Among 10 crystals of space group Imm2, a crystal with a net spin moment per atom of 0.382 μB (tolerance 0.020 μB) is sought. Candidates are calculated one after the other with PBE using the unnamed plane-wave code.

Values of the volume per atom are available for all candidates from earlier calculations. They are set out in the following table.

| candidate | volume per atom (Å³) |
|---|---|
| BaMnPbBi | 33.09 |
| BaCaRu2O6 | 12.52 |
| HfTiMoO6 | 10.20 |
| MnZn2Te3 | 30.00 |
| HfTiTaO6 | 10.38 |
| BaMnPbSb | 31.82 |
| AlCoAgO3 | 11.37 |
| BaMnPbAs | 28.66 |
| YTiAl2O6 | 10.02 |
| Fe2CoNi | 11.32 |

The choice is guided by earlier results for crystals of space group Imm2, in which the net spin moment per atom is mostly smaller where the volume per atom is larger.

For BaMnPbBi, the first candidate, a net spin moment per atom of 0.012 μB is calculated. As the value lies below the target, MnZn2Te3 is selected, having a smaller volume per atom of 30.00 Å³. It gives 0.000 μB. For MnZn2Te3, the rule of thumb fails, as the result departs from the target. Other factors besides the volume per atom must play a part, and the search proceeds. As the value lies below the target, BaMnPbAs is selected, having a smaller volume per atom of 28.66 Å³. It gives 0.001 μB. Since the result is too low, a smaller volume per atom is required. The candidate BaCaRu2O6 (12.52 Å³) gives 0.392 μB. The search is ended here, since this crystal is the one sought. It was found after four runs.